The aim is to find, among 11 crystals of space group P3m1, one with a volume per atom of 15.441 Å³, to within 0.600 Å³. The volume per atom is calculated with AM05 in VASP, one candidate at a time.

The mean atomic mass of each candidate is already known and is listed below.

| candidate | mean atomic mass (u) |
|---|---|
| Al2InSb2As | 81.20 |
| Zn3Se2S | 64.36 |
| Hg3Se2S | 131.96 |
| Pb3TeSeS | 143.37 |
| Cd3Se2S | 87.87 |
| AlCuPt | 95.20 |
| Ga2In4Sb3As3 | 99.06 |
| CsLiSO | 46.98 |
| La3YO6 | 60.16 |
| NbMoSiC | 57.24 |
| In2CO | 64.41 |

In crystals of space group P3m1, as earlier results show, a larger volume per atom mostly accompanies a higher mean atomic mass. The search uses this as a guide.

Candidate one is Zn3Se2S: 21.491 Å³. The last result is too high, so a crystal with a lower mean atomic mass comes next: NbMoSiC, at 57.24 u. It gives 12.933 Å³. By a linear estimate, the target corresponds to a mean atomic mass of about 59.33 u. Of the remaining candidates, La3YO6 is closest at 60.16 u. Its result is 15.361 Å³. The result is close enough to the target, and the search among crystals stops here.